I am searching 10 crystals of space group P6_3/mmc for a density of states near the Fermi level of 0.35 states/eV per atom, within 0.04 states/eV per atom, calculating one candidate at a time with MS0 in VASP 6.6.1.

The table below gives the mean atomic mass of each candidate, which I already had.

| candidate | mean atomic mass (u) |
|---|---|
| CaCuSb | 75 |
| GaMo2C | 68 |
| CaCuP | 45 |
| Ru3Mo | 100 |
| NbRu3 | 99 |
| IrRu3 | 124 |
| CaCuAs | 60 |
| Hf2GaC | 110 |
| Ru3W | 122 |
| Zr2GaC | 66 |

I go by a trend among crystals of space group P6_3/mmc: a higher mean atomic mass usually comes with a higher density of states near the Fermi level.

Candidate 1 is GaMo2C. Result: 0.53 states/eV per atom. That is too high, so next is a crystal with a lower mean atomic mass: CaCuAs, at 60 u. It gives 0.12 states/eV per atom. The linear estimate from the last two results is a mean atomic mass of about 64 u. The closest remaining candidate is Zr2GaC, at 66 u, which gives 0.33 states/eV per atom. Close enough to 0.35 states/eV per atom. This is the one.